Target for V2ZnO6 (C2): a band gap of 1.925 eV, within 0.009 eV. I change the pressure and calculate each setting with PBEsol in GPAW. For this, I am restricted to runs at 0, 5, 10, 15 and 20 GPa.

First setting tried: 0 GPa. Result: 2.506 eV.
My starting point was already at the end of the range, and the result there was too high. That leaves only one direction to go, so the next run was 5 GPa, which gave 2.018 eV.
Closer, but not there yet. Going further in the same direction, 10 GPa gives 1.944 eV.
Still short of the target after a step the right way. I tried 20 GPa, further on: 1.863 eV.
Target bracketed by 10 GPa and 20 GPa. Next run at 15 GPa, in between: 1.898 eV.
I found no setting that works. Between the adjacent settings 10 GPa and 15 GPa the result passes through 1.925 eV, but neither run is within tolerance. The nearer one is 10 GPa at 1.944 eV. Drawing a straight line between the two results, I would expect the target at roughly 12.1 GPa.